# Data for ZrHfO4 (Pc): volume per atom against biaxial strain in the (001) plane

The biaxial strain in the (001) plane at which the volume per atom of ZrHfO4 (Pc) comes to 11.588 Å³, within 0.020 Å³, is sought. Calculations were performed with PET-OMat-S in UPET 0.3.1. No settings other than -1, -0.5, 0, +0.5 and +1 % were considered in the calculations.

A first run is made at 0 %. It gives 11.421 Å³.

The next run used +1 %, which gave 11.575 Å³. This setting was chosen on the side indicated by physics, since stretching a crystal usually gives it more volume and the preceding value was too low.

The deviation from the target is within the tolerance. The search was therefore closed.